Target: a volume per atom of 13.2 Å³ ± 0.1 Å³ for AlRu (CsCl type). Runs with MACE-MPA-0 in MACE 0.3.16 vary the biaxial strain in the (001) plane until the target is met. Runs are possible only at -2.4, -1.2, 0, +1.2 and +2.4 %.

Starting at +1.2 %, the calculation returns 13.9 Å³. The current result is too high. It is known that stretching a crystal usually gives it more volume. This points to −1.2 %, which gives 13.4 Å³. The linear estimate from the last two runs is about −2.2 %. We run at −2.4 %, the closest available setting, and get 13.2 Å³. This lies within the tolerance, so the search ends after three runs.